The question is which biaxial strain in the (001) plane brings the band gap of FeS2 (Pnnm) to 2.10 eV, within 0.01 eV. It is answered by HSE06 calculations carried out with VASP. All structures used here had previously been relaxed with PBE. Runs are available at -2, -1, 0, +1 and +2 % and at no intermediate or further settings.

At 0 %, the first calculation gives 2.17 eV. The value is above the target, and the direction of change is not yet known, so a second run is done at +2 %, giving 2.03 eV. A straight line through the last two runs reaches the target at about +1.0 %. The nearest available setting is +1 %, which gives 2.10 eV. This meets the target within the tolerance. The search stops here, with three runs made in total.